## Finding the strain along [100] under uniaxial stress at which Si3SnC4 (Amm2) reaches a wanted minimum direct gap

Question: for which strain along [100] under uniaxial stress is the minimum direct gap of Si3SnC4 (Amm2) equal to 1.82 eV, within 0.01 eV? I settle it with calculations at the GFN1-xTB level in tblite 0.8.0. Runs are only possible at -1.6, -0.8, 0, +0.8 and +1.6 %.

My first calculation is at +1.6 %, and the result is 1.87 eV. Starting from the extreme setting gave a value that is too high, so I move inward to 0 %. The result is 1.82 eV. This satisfies the tolerance, so no further run is needed.